### Finding a chosen band gap among crystals that contain zinc

Which of 13 crystals that contain zinc has a band gap of 1.3 eV, within 0.1 eV? The band gap is calculated for one candidate at a time. The calculations use PBEsol in CP2K 2026.2. The mean nearest-neighbour distance of every candidate is known from earlier calculations. Here they are.

| candidate | structure | mean nearest-neighbour distance (Å) |
|---|---|---|
| Zn4Se3S | Pm-3m | 2.6199 |
| MnZnNi2 | Pmmm | 2.4857 |
| ZnF2 | P4_2/mnm | 2.0320 |
| RbZnF3 | cubic perovskite | 2.2322 |
| ZnF2 | fluorite | 2.1676 |
| ZnO | P6_3mc | 1.9778 |
| ZnAg2SnTe4 | I-4 | 2.7052 |
| Sc4ZnPt | C2/m | 2.8033 |
| Mg3ZnO4 | R-3m | 2.1239 |
| Zn4Se3S | P3m1 | 2.4041 |
| MgZn2Te3 | I-4m2 | 2.6772 |
| ZnNiCu2 | P4/mmm | 2.5087 |
| Mg3ZnSe4 | P-43m | 2.5198 |

The choice is guided by earlier results. In crystals that contain zinc, the mean nearest-neighbour distance and the band gap mostly move in opposite directions. A larger mean nearest-neighbour distance points to a smaller band gap. ZnF2 (fluorite) is calculated first. The result is 3.2 eV. Too high. The next candidate needs a larger mean nearest-neighbour distance. That is ZnNiCu2, at 2.5087 Å. Its result is 0.0 eV. A straight line through the last two results puts the target at a mean nearest-neighbour distance of about 2.3701 Å. Among the crystals left, Zn4Se3S (P3m1) comes nearest, at 2.4041 Å. It gives 1.2 eV. This is the crystal we were looking for.